### Finding the share of Si replaced by Sb that gives TiPdPt2Si4 (Pm) the wanted lattice parameter c

At which share of Si replaced by Sb does the lattice parameter c of TiPdPt2Si4 (Pm) come to 6.2491 Å, within 0.0100 Å? We answer this with r2SCAN calculations in VASP. We can only run the calculation at 0, 6.25, 12.5 and 25 %.

Our first run is at 0 % and gives 6.2223 Å.
A first run at the outermost setting gave a value that was too low. The only way to go from there is toward the other end, so we tried 12.5 % next and got 6.2837 Å.
The linear estimate from the last two runs is about 5.5 %. The nearest setting we can use is 6.25 %, and it gives 6.2502 Å.
This is close enough to the target of 6.2491 Å, and the search ends after three runs.